This search looks for the share of Si replaced by C at which the bulk modulus of Si (P6_3/mmc) comes to 251 GPa, within 20 GPa, using PET-OMat-S in UPET. The search is limited to the settings 0, 25, 50, 75 and 100 %.

At 50 %, the first calculation yields 209 GPa. The value lies below the target. A single run gives no direction, so we try 0 % next and obtain 92 GPa. A straight line through the two latest results meets the target near 68 %, so the next run uses 75 % and returns 254 GPa. That is within the tolerance, which ends the search after three runs.